# Crystals of space group I-4m2 that contain phosphorus: search by shear modulus

This page follows a search among 12 crystals of space group I-4m2 that contain phosphorus for a shear modulus of 28.1 GPa, within 1.0 GPa. Each candidate gets its own r2SCAN calculation in the unnamed plane-wave code. Earlier calculations give the volume per atom for every candidate, as the following table shows.

```
candidate  volume per atom (Å³)
In5Sb2P3                 29.288
Ga2CuPSe2                21.271
Al3As2P                  22.073
AlGa2P3                  20.362
In3AsP2                  26.640
Ga2CuPS2                 19.168
In5As2P3                 26.820
In3Sb2P                  31.856
In3SbP2                  28.689
In5Bi2P3                 30.369
Ga3As2P                  21.880
Sc2AsPO8                 11.024
```

The choice of candidates follows earlier results for crystals of space group I-4m2 that contain phosphorus, in which those with a larger volume per atom mostly show a lower shear modulus.

We begin with In3Sb2P and obtain a shear modulus of 23.9 GPa.

We need a higher result, so we take In5Sb2P3, with a smaller volume per atom of 29.288 Å³. The calculation gives 28.0 GPa.

This crystal meets the target of 28.1 GPa, so the search ends after two runs.